The aim of this numerical experiment is to find, among 8 crystals that contain oxygen, one whose degree of spin polarisation near the Fermi level is 74.12 % within 2.00 %. The degree of spin polarisation near the Fermi level is calculated with HSE06 in the unnamed plane-wave code, one candidate at a time. The structures used here were not relaxed in the present calculations but had previously been relaxed with r2SCAN. The table below gives the known mean atomic mass of all candidates.

| candidate | structure | mean atomic mass (u) |
|---|---|---|
| Ba2FeBiO6 | Fm-3m | 63.5 |
| SrLaFe2O5 | P4/mmm | 46.5 |
| NiMoO3 | R-3 | 40.5 |
| MnPbO2 | Cmcm | 73.5 |
| K2HfRuO6 | Fm-3m | 45.4 |
| CrAg2O2 | P-3m1 | 59.9 |
| SrYFe2O5 | P4/mmm | 40.9 |
| Ba2FePbO6 | Fm-3m | 63.4 |

For crystals that contain oxygen, earlier results indicate that a higher mean atomic mass mostly comes with a lower degree of spin polarisation near the Fermi level, so the next candidate is picked accordingly.

1. The first candidate is MnPbO2, for which the degree of spin polarisation near the Fermi level comes out as 29.32 %.
2. Because the last result is too low, we move to SrLaFe2O5, whose mean atomic mass of 46.5 u is lower. The calculation yields 100.00 %.
3. By a straight line through the last two results, the target lies near a mean atomic mass of 56.4 u. CrAg2O2 comes closest among the rest (59.9 u) and gives 75.22 %.

With this value inside the tolerance, the crystal sought has been found, and the search ends after three runs.